The task is to find a crystal with a mean nearest-neighbour distance of 2.51 Å, within 0.02 Å, among 12 crystals that contain titanium. The mean nearest-neighbour distance of each candidate is computed separately with PET-OMAD-S in UPET 0.3.1.

Each candidate's mean atomic mass, known in advance, is given below.

| candidate | mean atomic mass (u) |
|---|---|
| ZrHf2TiSi4 (Pm) | 76.1 |
| Ti3Sn (Cu3Au type) | 65.6 |
| Ti3Nb3Si4 (Amm2) | 53.5 |
| Ti2VCN2 (I4mm) | 31.1 |
| Zr2Hf3TiN6 (C2/m) | 70.8 |
| Ti2CuW3 (C2) | 118.5 |
| TiAlMoC (P-6m2) | 45.7 |
| TiNbMo2 (Cmmm) | 83.2 |
| TiNbSiC (R3m) | 45.2 |
| TiAlAgIr (F-43m) | 93.7 |
| ZrTi2TaSi4Ge4 (C222) | 64.2 |
| TiZnCuAgS4 (I-4) | 51.6 |

In earlier results for crystals that contain titanium, crystals with a higher mean atomic mass mostly have a larger mean nearest-neighbour distance. This rule, which applies to crystals that contain titanium, directs the search.

1. For TiNbMo2, the first candidate, the calculation gives 2.69 Å.
2. The result exceeds the target. We therefore choose Ti3Sn, whose mean atomic mass is lower (65.6 u), and obtain 2.91 Å.
3. The result for Ti3Sn moved away from the target, against the rule of thumb. The mean atomic mass is therefore not the only factor. The search continues. Since the value lies above the target, Ti2VCN2 is chosen for its lower mean atomic mass of 31.1 u. It yields 2.05 Å.
4. From the last two results, a linear estimate gives a mean atomic mass of roughly 49.6 u. Among the candidates left, TiZnCuAgS4 is nearest with 51.6 u. The result is 2.30 Å.
5. The result falls short of the target. We therefore choose ZrTi2TaSi4Ge4, whose mean atomic mass is higher (64.2 u), and obtain 2.59 Å.
6. A linear estimate based on the last two runs points to a mean atomic mass of about 60.7 u. Ti3Nb3Si4, at 53.5 u, is the nearest remaining choice and gives 2.50 Å.

The condition is satisfied, and the search is complete after six runs.